Using optB88-vdW in CP2K 2026.2, I searched 11 single layers that contain tellurium for an electron affinity of 4.246 eV, within 0.040 eV, one calculation at a time. Before choosing, it helps to look at the mean nearest-neighbour distance of the candidates, which earlier calculations have already supplied. The table below gathers them.

| candidate | mean nearest-neighbour distance (Å) |
|---|---|
| Bi5SbTe9 | 3.1242 |
| PdTe2 | 2.6669 |
| PbBi2Te4 | 3.1945 |
| WMoTe4 | 2.7856 |
| BiSbTe2Se | 3.0697 |
| BiSb3Te6 | 3.0755 |
| GaTe | 2.5873 |
| InTe | 2.8623 |
| Sb2Te3 | 3.0939 |
| MoTe2 | 2.7736 |
| SbAsTe2Se | 2.9405 |

In earlier results for single layers that contain tellurium, a larger mean nearest-neighbour distance is mostly paired with a larger electron affinity. I used that pattern to decide which candidate to try.

The search opens with Bi5SbTe9, whose electron affinity turns out to be 4.631 eV. The value is too high, so the next candidate has a smaller mean nearest-neighbour distance: SbAsTe2Se, at 2.9405 Å, giving 4.435 eV. Drawing a straight line through the last two results, I expect the target near a mean nearest-neighbour distance of 2.7634 Å. The closest candidate left is MoTe2, at 2.7736 Å, which gives 3.391 eV. A straight line through the last two results puts the target at a mean nearest-neighbour distance of about 2.9103 Å. Of the remaining candidates, InTe comes nearest (2.8623 Å), and it gives 4.227 eV. So this is the crystal the search was meant to find.